Finding the biaxial strain in the (001) plane that gives AlGa2InSb4 (Pmm2) a chosen density

For AlGa2InSb4 (Pmm2), we look for the biaxial strain in the (001) plane that gives a density of 5.42 g/cm³, accepting a deviation of 0.01 g/cm³. The runs are done with UPET at the PET-OMAD-S level. Keep in mind that calculations are possible at -2.4, -1.6, -0.8 and 0 % and at no other settings.

The first run, at 0 %, gives 5.30 g/cm³. Known from physics: stretching a crystal usually lowers its density. With the current value too low, the search moves to -0.8 % and obtains 5.34 g/cm³.

Drawing a straight line through the last two results, we expect the target near -2.40 %. The closest setting we can use is -2.4 %. It gives 5.42 g/cm³. That is close enough to the target, and no further run is needed.